**On the share of Sn replaced by Sr at which SnTe (rock salt) attains a prescribed band gap**

Calculations with VASP 6.6.1, using r2SCAN, are employed to determine the share of Sn replaced by Sr at which the band gap of SnTe (rock salt) equals 0.49 eV to within 0.05 eV. Calculations are, however, available only at 25, 50, 75 and 100 %, so the answer must be drawn from these settings alone.

At 100 %, the calculation yields 2.15 eV. At the extreme setting tried first, the value came out too high. This leaves only the settings on one side of it, and of these 50 % is the next to be tried, yielding 0.63 eV. The last step went in the right direction but not far enough, so the next run is at 25 %, further on. It gives 0.36 eV. Although the target of 0.49 eV is bracketed by the results for 25 % and 50 %, two neighbouring settings, it is not matched within the tolerance by either. The best available is 25 %, at 0.36 eV. A linear estimate places the target at about 37 %.